## Search over strain along [0001] under uniaxial stress for a target volume per atom in GaN (wurtzite)

At which strain along [0001] under uniaxial stress does the volume per atom of GaN (wurtzite) come to 11.311 Å³, within 0.010 Å³? Calculations with PBEsol in Quantum ESPRESSO are used to answer this. The available settings were limited to -1.6, -0.8, 0, +0.8 and +1.6 %.

With the setting at 0 %, the first result is 11.373 Å³.

It is known that stretching a crystal usually gives it more volume. With the current value too high, this points to -0.8 %, and the result there is 11.317 Å³. That result lies close enough to 11.311 Å³, so no further run is needed.